## Finding the biaxial strain in the (100) plane that gives CaClF (P4/nmm) the wanted volume per atom

We look for the biaxial strain in the (100) plane at which CaClF (P4/nmm) has a volume per atom of 18.09 Å³, within 0.06 Å³, and run PBE calculations in Quantum ESPRESSO to find it. The workflow accepts only 0, +1.2, +2.4 and +3.6 % as settings, so the answer has to come from this list.

The first run, at 0 %, gives 17.68 Å³.

With the value too low, we turn to +1.2 %, because stretching a crystal usually gives it more volume. This run gives 17.96 Å³.

We keep going the same way and try +2.4 %, which gives 18.25 Å³.

The search ends without a match. The neighbouring settings +1.2 % and +2.4 % bracket 18.09 Å³, yet both results miss the tolerance. +1.2 % comes closest at 17.96 Å³, and linear interpolation between the two puts the target at about +1.7 %.